The formation energy of 9 crystals that contain aluminium is calculated one candidate at a time, with MACE-MPA-0 in MACE 0.3.16, until one comes within 0.02 eV/atom of -0.36 eV/atom. The table below lists the volume per atom of each candidate as obtained in earlier calculations.

```
candidate,volume per atom (Å³)
Al4Rh3 (Cm),15.045
TiAlIr4 (F-43m),16.017
Al5GaAg6O12 (P-31m),11.678
TiAl8CuRh2 (Cmmm),17.555
Al2B3P3N2 (Cm),12.344
Hf2AlC (P6_3/mmc),16.575
ZnAl2Ni (P2_1/m),14.085
Li8AlGaIn4As2 (C2/m),17.948
AlIn2Sb2P (P3m1),30.441
```

Previous results for crystals that contain aluminium show volume per atom and formation energy rising together in most cases, those with a larger volume per atom having a higher formation energy. This was used to direct the search.

The first calculation, for Hf2AlC, yields a formation energy of -0.74 eV/atom. To raise the result, a candidate with a larger volume per atom is selected: Li8AlGaIn4As2 (17.948 Å³), giving -0.30 eV/atom. A linear estimate from the last two results places the target near a volume per atom of 17.761 Å³. The closest remaining candidate is TiAl8CuRh2 (17.555 Å³), which gives -0.36 eV/atom. Its value lies within the tolerance, and it is thus the crystal sought.